We want the minimum direct gap of GaCuAsCl (I2_12_12_1) to come to 0.427 eV, within 0.006 eV, by changing the biaxial strain in the (100) plane. Calculations with PBE in VASP 6.6.1 show when it does. Only the settings -2.4, -1.6, -0.8 and 0 % are available for runs.

The first run, at -0.8 %, gives 0.373 eV. We are too low, and a single run says nothing about the direction. So we also run at -2.4 %, which gives 0.438 eV. The runs at -2.4 % and -0.8 % lie on either side of the target, so we go to -1.6 % between them and get 0.409 eV. Here the search ends without a match. The results for -2.4 % and -1.6 % bracket 0.427 eV, but neither is close enough. The best available is -2.4 %, giving 0.438 eV. Straight-line interpolation puts the target at about -2.10 %.